Selection of crystals that contain silver by formation energy

The question was which of 15 crystals that contain silver had a formation energy of −1.094 eV/atom, within 0.060 eV/atom. It was answered by PBEsol calculations in GPAW, one candidate after another.

Earlier calculations had already given the volume per atom for every candidate, as shown in the following table.

```
candidate,structure,volume per atom (Å³)
Li4Zn3GaAg8,Pm-3m,15.02
Li2AgSbBr6,Fm-3m,32.66
Cs2InAgBr2Cl4,I4/mmm,29.49
CuAgAuSn,F-43m,17.11
Ag3BiSe4,C2/m,22.21
Co2CuAg,Cm,12.37
CaAgTeF,P4/nmm,20.07
AgNO3,R3m,12.08
LiAg2P,Heusler,15.13
In2AgAu2,P-3m1,20.65
Mg6AgAu,P4/mmm,19.10
InCuAg,Imma,16.87
Mg4AgAs3,P-6m2,21.89
YAgTeS,R3m,23.60
CsKAgSbCl6,P4_2/mmc,29.22
```

For crystals that contain silver, earlier results indicated that the formation energy is mostly lower where the volume per atom is larger. This was used to pick candidates.

The search began with Li4Zn3GaAg8, whose formation energy came out as −0.198 eV/atom.

Since the value was too high, YAgTeS was calculated next, as its volume per atom of 23.60 Å³ was larger. The result was −1.069 eV/atom.

The value was within the tolerance, so this crystal was taken as the result of the search.